Finding the biaxial strain in the (001) plane that gives ZrHfO4 (P-4m2) a chosen minimum direct gap

Calculations with AM05 in Quantum ESPRESSO locate the biaxial strain in the (001) plane at which the minimum direct gap of ZrHfO4 (P-4m2) comes to 3.93 eV, accepting a deviation of 0.03 eV. We compute this quantity only at -2, -1, 0, +1 and +2 %.

The first run, at 0 %, gives 4.35 eV. A second run at +2 % gives 3.93 eV. It is needed because the first value is too high and one run does not show which way to move. This result lies within the tolerance, and the search ends.